To find which of 14 crystals of space group Cmmm that contain chlorine reaches a mean nearest-neighbour distance of 2.44 Å (within 0.06 Å), candidates were run one by one with PBE in GPAW 26.7.0.

Each candidate's mean atomic mass is available beforehand, as listed here.

| candidate | mean atomic mass (u) |
|---|---|
| Tl4Br3Cl | 136.59 |
| Cs3RbCl4 | 78.25 |
| Cs4HCl2F | 77.82 |
| Cs4Br3Cl | 100.85 |
| CoNiCl2F2 | 37.75 |
| CsPbCl2F | 86.00 |
| K2PbPCl | 70.36 |
| In4Br3Cl | 91.81 |
| FeCoCl2F2 | 37.28 |
| Li4BrCl3 | 26.75 |
| MnCoCl2F2 | 37.13 |
| MgZnCl4 | 38.58 |
| K4Br3Cl | 53.94 |
| CrCoCl2F2 | 36.64 |

Guided by earlier results for crystals of space group Cmmm that contain chlorine, where a higher mean atomic mass mostly came with a larger mean nearest-neighbour distance, the search picks candidates accordingly.

Starting with CsPbCl2F gives a mean nearest-neighbour distance of 2.87 Å. With the result too high, the search moves to K2PbPCl, whose mean atomic mass is 70.36 u, a lower value. It yields 2.91 Å. Contrary to the trend, K2PbPCl moves the result away from the target. The search proceeds with mean atomic mass as a rough guide only. Next, CoNiCl2F2, picked for its lower mean atomic mass of 37.75 u because the last value was too high. It returns 2.18 Å. On a linear estimate, the target corresponds to a mean atomic mass of about 49.36 u. Running K4Br3Cl, the closest remaining candidate at 53.94 u, gives 3.42 Å. Drawing a straight line through the last two points places the target near a mean atomic mass of 41.14 u. MgZnCl4 (38.58 u) is nearest among those left and gives 2.46 Å. Since this crystal fits, the search stops after five runs.